## Adjusting the pressure to set the lattice parameter c of BaCaCu2O4 (Amm2)

The question here is at which pressure the lattice parameter c of BaCaCu2O4 (Amm2) reaches 16.2531 Å, within 0.0060 Å. We answer it with PBE calculations in VASP 6.6.1. Keep in mind that calculations can be run only at 0, 2, 4 and 8 GPa, so the answer has to be one of these settings.

The search begins at 0 GPa, with a result of 16.2828 Å. The result so far is too high, and pressure usually shortens the lattice parameters. On that basis the search continues with 2 GPa, which returns 16.2545 Å. Since this is within the tolerance, we stop here.